# Finding the biaxial strain in the (0001) plane that gives Zr3Hf2Se3S7 (P3m1) the wanted mean nearest-neighbour distance

The mean nearest-neighbour distance of Zr3Hf2Se3S7 (P3m1) depends on the biaxial strain in the (0001) plane. Target: 2.5933 Å, tolerance 0.0020 Å. Each run is a rev-vdW-DF2 calculation in VASP. Results can be obtained only for -3, -1.5, 0, +1.5 and +3 %.

Run 1 at 0 % gives 2.5823 Å. It is known that stretching a crystal usually moves its atoms apart. The value is too low, so +3 % is the next setting. It gives 2.6059 Å. A straight line through the last two runs reaches the target at about +1.4 %. The nearest available setting is +1.5 %. It gives 2.5939 Å. The target was 2.5933 Å. This result is within the tolerance, so the search stops.